# Matching a wanted density among crystals that contain nickel

Which of 10 crystals that contain nickel has a density of 6.68 g/cm³, within 0.20 g/cm³? We calculate the density of one candidate at a time with r2SCAN in VASP.

The search can draw on the mean atomic mass, known for all candidates and listed below.

```
candidate           mean atomic mass (u)
LaNi2Si2 (I4/mmm)                   62.5
AlNiCu2 (Heusler)                   53.2
NiRu (R-3m)                         79.9
Ni2CuAg3Sn2 (Pm)                    92.7
Sr2NiSO6 (I4/m)                     36.2
Mg2Co3Ni3C2 (Pmmm)                  42.6
NiRu2 (P4/nmm)                      86.9
NiSi (C2/c)                         43.4
MgNiO2 (R-3m)                       28.7
CoNi2PdSi4 (Pm)                     49.4
```

Earlier data on crystals that contain nickel suggest that the mean atomic mass and the density rise together: a higher mean atomic mass mostly comes with a higher density. The choice of candidates follows this. For MgNiO2, the first candidate, the calculation returns 5.23 g/cm³. Since the value lies below the target, we choose NiSi for its higher mean atomic mass, 43.4 u. Its result is 6.47 g/cm³. The result falls short. The next candidate, CoNi2PdSi4, has a higher mean atomic mass of 49.4 u and yields 6.55 g/cm³. The result meets the target of 6.68 g/cm³, so this crystal is the answer.